Search among 10 crystals of space group P6_3/mmc for one with a mean nearest-neighbour distance of 2.1951 Å, with a tolerance of 0.0400 Å. The mean nearest-neighbour distance of each candidate is calculated in turn, with LDA in SIESTA 5.4.2.

Below, each candidate with its mean atomic mass, which is known beforehand.

\begin{tabular}{lr}
\hline
candidate & mean atomic mass (u) \\
\hline
NaYO2 & 36.0 \\
WS2 & 82.7 \\
In & 114.8 \\
WB2 & 68.5 \\
LiSnPb & 110.9 \\
MgO & 20.2 \\
HfSe2 & 112.1 \\
V2AlC & 35.2 \\
NbC & 52.5 \\
Sn & 118.7 \\
\hline
\end{tabular}

For crystals of space group P6_3/mmc, past results show a higher mean atomic mass usually together with a larger mean nearest-neighbour distance. Candidates are picked accordingly. A first calculation on MgO returns 2.0050 Å. Since this falls short, a candidate with a higher mean atomic mass is chosen: V2AlC (35.2 u), which returns 2.1672 Å. Found it. This crystal meets the tolerance after two runs.